This search looks for a crystal among 10 crystals that contain cadmium whose maximum zone-centre phonon frequency without LO shift comes to 369.15 cm⁻¹, to within 10.00 cm⁻¹. Each is calculated in turn with SevenNet-0 in SevenNet.

Earlier calculations supply bulk modulus for all candidates, listed below.

```
candidate	bulk modulus (GPa)
In2Cd (antifluorite)	38.98
Li2Cd2PN (R3m)	63.46
Mg3CdO4 (Cm)	106.17
CdPbO3 (R-3)	107.40
Zn5CdSe3S3 (Cm)	59.52
ZnCd2O3 (P-6m2)	112.73
MnCdTe2 (P3m1)	35.13
Cd2Hg2Te3Se (Pmm2)	35.99
Mg3Cd5O8 (Pm)	98.23
CaMg2CdSe4 (Cm)	41.35
```

Guide for the selection: in earlier results for crystals that contain cadmium, bulk moduli and maximum zone-centre phonon frequencies without LO shift mostly rise together.

Run 1, CdPbO3: 498.78 cm⁻¹. The result is above target, so Mg3Cd5O8, with a lower bulk modulus of 98.23 GPa, is next. It gives 515.33 cm⁻¹. Mg3Cd5O8 moves away from the target despite its bulk modulus. The rule of thumb is only rough. Result too high. Next candidate Zn5CdSe3S3, bulk modulus 59.52 GPa, lower than before. Result 273.64 cm⁻¹. This lies below the target. A crystal with a higher bulk modulus is tried next: Li2Cd2PN, at 63.46 GPa. The result is 373.46 cm⁻¹. Match found after four runs: this is the crystal that was sought.